The question for this part of the work was at what pressure the lattice parameter a of MgCoO2 (R-3m) comes to 2.9920 Å, within 0.0020 Å. We answered it with SevenNet-l3i5 calculations in SevenNet. Only the settings 0, 2, 4, 6 and 8 GPa were available for runs, and no values between them have been computed.

A first run at 0 GPa yielded 3.0075 Å.

Since pressure usually shortens the lattice parameters, and the value found so far was too high, the search shifted to 2 GPa, where the result was 2.9925 Å. That is close enough to the target of 2.9920 Å, and no further runs were needed.